TaVS5 (I4mm): the pressure required for a prescribed volume per atom

The aim was to find the pressure that brings the volume per atom of TaVS5 (I4mm) to 30.70 Å³, within a tolerance of 0.06 Å³, on the basis of PBEsol calculations carried out in CP2K 2026.2. Runs can be carried out only at 0, 0.5, 1 and 2 GPa, with no intermediate settings.

The first run, at 1 GPa, gives 30.45 Å³. So far the value is too low. It is known that pressure lowers the volume per atom, and the search therefore continues with 0 GPa, for which we obtain 31.01 Å³. From a straight line through the last two points, the target should lie at roughly 0.55 GPa. The run at 0.5 GPa, the nearest setting available, yields 30.73 Å³. With this result inside the tolerance, the search stops, having taken three runs in total.

The following table gathers the complete set of runs from the preceding discussion, ordered as they were made.

| pressure (GPa) | volume per atom (Å³) |
|---|---|
| 1 | 30.45 |
| 0 | 31.01 |
| 0.5 | 30.73 |